Exercise: which of 12 films with (11-20) faces has an ionisation energy of 5.10 eV, within 0.03 eV? The ionisation energy is calculated with PBEsol in Quantum ESPRESSO, one candidate at a time. Below, band gap for each candidate, taken from earlier calculations.

| candidate | crystal structure | film | band gap (eV) |
|---|---|---|---|
| Sn2TeSe(11-20) | R-3m | 8.7 Å | 0.51 |
| Al3P2N(11-20) | P3m1 | 7.2 Å | 1.49 |
| AlBBiAs(11-20) | R3m | 7.9 Å | 0.42 |
| VGaC2(11-20) | P6_3mc | 4.9 Å | 0.35 |
| GaIn2SbAs2(11-20) | P3m1 | 4.3 Å | 1.33 |
| B4PN3(11-20) | P3m1 | 6.7 Å | 0.89 |
| NaBiS2(11-20) | R-3m | 6.0 Å | 0.51 |
| Mg4InSb(11-20) | R-3m | 4.8 Å | 0.33 |
| AlAs(11-20) | wurtzite | 14.0 Å | 1.33 |
| NaScO2(11-20) | R-3m | 6.3 Å | 3.14 |
| AlCuTe2(11-20) | P3m1 | 4.2 Å | 1.73 |
| Ga5In3As2N10(11-20) | – | 8 Å, As at the surface | 1.19 |

For films with (11-20) faces, earlier results show that those with a larger band gap mostly have a higher ionisation energy, so the choice follows band gap.

The search begins with AlAs(11-20), giving 5.37 eV. Since the value is too high, B4PN3(11-20) follows, its band gap being smaller at 0.89 eV. It yields 4.75 eV. A straight line through the last two results puts the target at a band gap of about 1.14 eV. Of the crystals left, Ga5In3As2N10(11-20) comes nearest (1.19 eV), and it gives 5.10 eV. This is the one looked for. It agrees with 5.10 eV within the tolerance.